**Finding the pressure at which ZnGa6SiN8 (Pm) reaches a target minimum direct gap**

The task is to bring the minimum direct gap of ZnGa6SiN8 (Pm) to 1.74 eV, within 0.02 eV, by changing the pressure. Each run is a PBEsol calculation in Quantum ESPRESSO 7.5. The choice is limited to 0, 3, 6, 9 and 12 GPa. A run at a setting in between is not possible.

Our first calculation is at 9 GPa. It yields 1.91 eV. Too high. With only one point, the direction is unclear. A run at 6 GPa gives 1.82 eV. By a straight line through the last two runs, the target lies near 3.3 GPa. The nearest setting is 3 GPa. It yields 1.74 eV. The value matches 1.74 eV within the tolerance, and no further run is needed.